Question: which of 13 crystals that contain oxygen has a band gap of 2.5 eV, within 0.2 eV? The band gap is calculated for one candidate at a time, with rSCAN in VASP. Relaxation of the structures was done separately, with LDA, before the runs listed here. The mean atomic mass, already known, is listed for each candidate:

| candidate | structure | mean atomic mass (u) |
|---|---|---|
| PbTiO3 | P4mm | 61 |
| Hf2SiGeO8 | I-4 | 49 |
| ZrO2 | I4_1/amd | 41 |
| Mg2ZnO3 | P-3m1 | 27 |
| Ba2HfPbO6 | P4/mmm | 76 |
| InCuO | Cmme | 65 |
| VInO4 | Cmcm | 38 |
| SiSe2O6 | P2_1/c | 31 |
| BaSrZrSnO6 | F-43m | 53 |
| Bi2SeO2 | I4/mmm | 106 |
| Sr2NiWO6 | I4/m | 51 |
| MgZnO2 | P-4m2 | 30 |
| TiAlBi2O6 | I4/m | 59 |

Among crystals that contain oxygen, a higher mean atomic mass mostly goes with a smaller band gap, according to earlier results. The choice follows this.

Run 1 is Bi2SeO2. Result: 1.0 eV.

To bring the value up, Ba2HfPbO6 is chosen (mean atomic mass 76 u, lower). Result: 2.4 eV.

Match found. The search ends with this crystal.